### Picking a crystal by its volume per atom from crystals that contain ruthenium

Which of 14 crystals that contain ruthenium has a volume per atom of 13.268 Å³, within 0.400 Å³? I calculate the volume per atom with PBE in Quantum ESPRESSO, one candidate at a time.

The mean atomic mass is known for all candidates. The table below shows it.

```
candidate,structure,mean atomic mass (u)
RuTe2,Pnnm,118.8
RuWO5,Amm2,52.1
Ba2RuO4,I4/mmm,62.8
La2MnRuSi2,P-4m2,81.7
RuMo2,fluorite,97.7
Ni3RuSi3Ge,Pm,54.3
Ta4NiRu,I422,147.3
RuSi,zinc blende,64.6
LiCrRu2,Heusler,65.3
NiCu2Ru,P4/mmm,71.7
RuWO4,Cmmm,58.2
Ti2FeRuO6,R3,34.9
NbRuB,P-62m,68.3
NiCu2Ru,Cm,71.7
```

In earlier results for crystals that contain ruthenium, the mean atomic mass and the volume per atom mostly rise together: a higher mean atomic mass usually means a larger volume per atom. I let this guide the search. The first candidate is RuSi, and its volume per atom comes out as 18.776 Å³. The result is above the target. I therefore choose Ti2FeRuO6, with a lower mean atomic mass of 34.9 u, and get 10.479 Å³. By a straight line through the two latest results, the target should lie at a mean atomic mass near 44.9 u. The remaining crystal closest to this is RuWO5 (52.1 u). Its result is 13.180 Å³. This is the crystal I was looking for, so the search ends after three runs.